**Finding the biaxial strain in the (10-10) plane that gives GaInAs2 (P3m1) a chosen volume per atom**

The task here is to find the biaxial strain in the (10-10) plane that brings the volume per atom of GaInAs2 (P3m1) to 26.354 Å³, with a tolerance of 0.060 Å³. The answer comes from calculations with r2SCAN using VASP. Calculations are available only at the following settings: 0, +0.8, +1.6 and +2.4 %.

At 0 %, the first calculation gives 25.608 Å³. The value so far is too low. Since stretching a crystal usually gives it more volume, the next setting should lie on the side this indicates, so we try +0.8 %. It gives 25.893 Å³.

If we draw a straight line through the last two results, it meets the target near +2.09 %. We run at +2.4 %, the closest setting available, and obtain 26.471 Å³. One of the runs at +0.8 % and +2.4 % is above the target and the other below, so +1.6 %, between them, comes next. It gives 26.180 Å³. The results for +1.6 % and +2.4 % enclose the target of 26.354 Å³. These two settings are neighbours, so there is nothing in between to try, and neither result lies within the tolerance. The closest result is the one for +2.4 %, namely 26.471 Å³. On a straight line between the two, the target corresponds to roughly +2.08 %.